The question for HfTeSe (single layer) is which biaxial strain in its plane puts its band gap at 0.987 eV, allowing 0.040 eV either way. We find out with r2SCAN calculations in VASP. Only the settings 0, +1.5, +3 and +6 % were available for the calculations.

The search begins at 0 %, with a result of 0.305 eV. Our first run used the outermost setting there is, and the value it gave is too low. That leaves just one side to explore, so we move on to +1.5 %, which yields 0.507 eV.

Drawing a straight line through the last two results, we expect the target at about +5.1 %. The nearest setting we can use is +6 %. It gives 1.015 eV. With this result inside the tolerance, we can stop the search.

The table below lists all the runs described above, in the order in which they were made.

```
strain (%)  band gap (eV)
0                   0.305
1.5                 0.507
6                   1.015
```